### Searching crystals that contain indium for a target elastic constant C13

Here I try to find, out of 13 crystals that contain indium, one whose elastic constant C13 is 31.8 GPa within 4.0 GPa. Each candidate is calculated separately with SevenNet-l3i5 in SevenNet 0.13.0.

For each candidate, the mean nearest-neighbour distance is available from earlier calculations:

| candidate | structure | mean nearest-neighbour distance (Å) |
|---|---|---|
| AlInO2 | R-3m | 2.168 |
| In2AuSb3 | P-3m1 | 2.930 |
| In2SnTe | I-42d | 2.890 |
| In2TlP3 | P3m1 | 2.581 |
| InNiSb2 | P-4m2 | 2.576 |
| InNi3 | I4/mmm | 2.613 |
| ScAl2InO6 | P-3m1 | 1.941 |
| Ti3InO6 | R3 | 2.002 |
| AlInO3 | R3 | 1.968 |
| Zn4AlInO7 | P6_3/mmc | 1.982 |
| In2CO | P-6m2 | 2.256 |
| InSb | wurtzite | 2.874 |
| GaInBi2 | P4_2/nmc | 3.072 |

Earlier results for crystals that contain indium show that those with a larger mean nearest-neighbour distance mostly have a lower elastic constant C13. I used this to choose among the candidates. My first calculation is for Zn4AlInO7 and gives 102.0 GPa. The result is too high. I move to a larger mean nearest-neighbour distance and try InNi3 (2.613 Å), which gives 138.8 GPa. The result for InNi3 moved away from the target, against the rule of thumb, so the mean nearest-neighbour distance is not all that counts. I continue the search. To bring the value down, I pick GaInBi2, with a larger mean nearest-neighbour distance (3.072 Å), and get 24.8 GPa. The last two results, joined by a straight line, suggest a mean nearest-neighbour distance of about 3.044 Å. I take In2AuSb3 (2.930 Å) as the nearest candidate left and get 32.3 GPa. This is the crystal I was looking for.